Tuning the density of In5SbP2N2 (R3m) by pressure

I now ask what pressure brings the density of In5SbP2N2 (R3m) to 5.41 g/cm³, allowing a tolerance of 0.02 g/cm³. To find out, I carried out a series of BEEF-vdW calculations in VASP 6.6.1. Calculations are available only at the following settings: 0, 1, 2, 3 and 4 GPa.

At 4 GPa, the starting point, the result is 5.75 g/cm³.
The value so far is too high. Since pressure raises the density, I move to 3 GPa, which gives 5.67 g/cm³.
A straight line through the last two runs reaches the target at about -0.2 GPa. The nearest available setting is 0 GPa, and there I obtain 5.41 g/cm³.
This meets the target of 5.41 g/cm³ within the tolerance, which concludes the search.